For AlGa2P3 (Cc), the share of P replaced by As is to be found at which the effective hole mass comes to 0.221 mₑ, with a tolerance of 0.010 mₑ. The runs are done with PBEsol in GPAW. Prior to these calculations, the structures were relaxed with r2SCAN. Runs can be performed at the following settings only: 16.7, 50, 83.3 and 100 %.

A starting run at 16.7 % yields 0.289 mₑ. Too high a value was returned by the first run, made at an extreme setting. This left settings on a single side, of which 83.3 % was taken next. It gave 0.185 mₑ. The last two runs are joined by a straight line, which meets the target at about 60 %. The nearest setting, 50 %, gives 0.241 mₑ. Between the neighbouring settings 50 % and 83.3 % the target of 0.221 mₑ is crossed, yet neither result falls within the tolerance. The best result, 0.241 mₑ, was obtained at 50 %. If a straight line is drawn between the two results, 0.221 mₑ is reached at about 62 %.